### Finding the biaxial strain in the (001) plane that gives Sr2TiNbO6 (P4/mmm) a chosen volume per atom

Using PET-OMAD-S in UPET 0.3.1, we look for the biaxial strain in the (001) plane that gives Sr2TiNbO6 (P4/mmm) a volume per atom of 12.72 Å³, within 0.04 Å³. Calculations are available only at the following settings: 0, +1.5, +3 and +4.5 %.

We begin at +4.5 % and obtain 13.29 Å³. It helps here to recall that stretching a crystal usually gives it more volume. The value obtained so far is too high, so the next run uses +3 %, on the side this indicates, and yields 12.99 Å³.

By a linear estimate from the two latest runs the target lies at about +1.6 %, so the next run is made at +1.5 %, the nearest setting available. It gives 12.70 Å³. With this result inside the tolerance, the search is complete. It took three runs.

Taken together, the runs just described form the sequence shown in the table below.

```
strain (%)  volume per atom (Å³)
4.5                        13.29
3                          12.99
1.5                        12.70
```